Search over biaxial strain in the (001) plane for a target in-plane stress in InAu2 (Amm2)

We looked for the biaxial strain in the (001) plane at which InAu2 (Amm2) has an in-plane stress of -2.1 GPa, to within 0.2 GPa, using PET-MAD-S 1.6 in UPET. The possible settings were -3, -1.5, +1.5 and +3 %, and runs were restricted to these.

At -1.5 %, the first calculation gave -1.1 GPa.

Because more stretching needs more tensile stress and the last result was too high, the next setting followed directly: -3 %. Its run gave -2.2 GPa.

The value was within the tolerance, so we stopped after two runs.